The aim was to find, among 15 crystals of space group Pmmm, a crystal whose longitudinal speed of sound equals 6.440 km/s to within 0.100 km/s. Each candidate was calculated in turn using PET-OMat-S in UPET 0.3.1. For reference, the previously calculated mean nearest-neighbour distance of each candidate is given in the table.

```
candidate	mean nearest-neighbour distance (Å)
ScCoH2	1.75
CsSnI2Cl	3.24
TiCoRuMo	2.64
Mn2NiPt	2.60
AlIrWMo	2.65
Mn2Al4NiHg	2.62
LiLaCdP2	2.65
Cr3FeC4	2.02
CoNiPtRu	2.59
Mn2Al4NiAg	2.59
TaCoRhRu	2.68
LiLaCdAs2	2.82
Fe2CoCu	2.48
TiTa7C8	2.22
CuAgAuSn	2.91
```

In previous work on crystals of space group Pmmm, crystals with a larger mean nearest-neighbour distance were found for the most part to have a lower longitudinal speed of sound. This observation informed the order in which candidates were examined.

We began with Mn2Al4NiHg, for which the longitudinal speed of sound was calculated to be 5.104 km/s. Since the value was too low, TiTa7C8 was calculated next, its mean nearest-neighbour distance of 2.22 Å being smaller. The result was 6.465 km/s. As the value lies within the tolerance, this is the crystal sought, found after two runs.